Finding the biaxial strain in the (001) plane that gives Al2SbAs (P-4m2) a target maximum zone-centre phonon frequency without LO shift

Target: a maximum zone-centre phonon frequency without LO shift of 347.19 cm⁻¹ for Al2SbAs (P-4m2), within 1.00 cm⁻¹. Setting varied: biaxial strain in the (001) plane. Each run is calculated with PBE in VASP 6.6.1. Only the settings -2, -1, 0, +1 and +2 % are supported for runs.

The first run, at +2 %, gives 336.27 cm⁻¹. Only settings on one side of the first run remain, since that run sat at the end of the range and fell below the target. Running 0 % gives 347.86 cm⁻¹. This is within the tolerance of the target, and the search ends after two runs.